We want to find the biaxial strain in the (0001) plane at which Si3N4 (P31c) has a minimum direct gap of 5.212 eV, give or take 0.020 eV. To find it, we run PBE in VASP 6.6.1. The set of possible runs is limited to -3, -2, -1 and 0 %.

We start at −1 % and get 4.901 eV. The result is too low. To find out which direction helps, we make a second run at 0 %, which comes out at 4.723 eV.

A linear estimate from the last two points puts the target near −2.7 %. So we go to −3 %, the closest available setting, and get 5.211 eV. So the result falls within the tolerance, and the search is finished after three runs.

The table below gathers the runs we just walked through, listed in the order they were done.

| strain (%) | minimum direct gap (eV) |
|---|---|
| −1 | 4.901 |
| 0 | 4.723 |
| −3 | 5.211 |